To find the strain along [010] under uniaxial stress at which the mean nearest-neighbour distance of Hf4SO7 (P1) is 2.089 Å, within 0.001 Å, I ran a series of calculations with LDA in VASP 6.6.1. Bear in mind that the calculations can be set up at -2, -1, 0, +1 and +2 % and at no other settings.

The first setting was -2 %, with a result of 2.080 Å. Since the value was too low and stretching a crystal usually moves its atoms apart, the sensible next step was 0 %. It gave 2.085 Å.

A straight line through the last two runs reaches the target at about +1.6 %, and the nearest setting available is +2 %, which gave 2.093 Å. On a straight line through the previous two points the target falls at about +1.0 %. Taking the nearest setting, +1 %, gave 2.089 Å. Since this lies within the tolerance, the search was complete after four runs.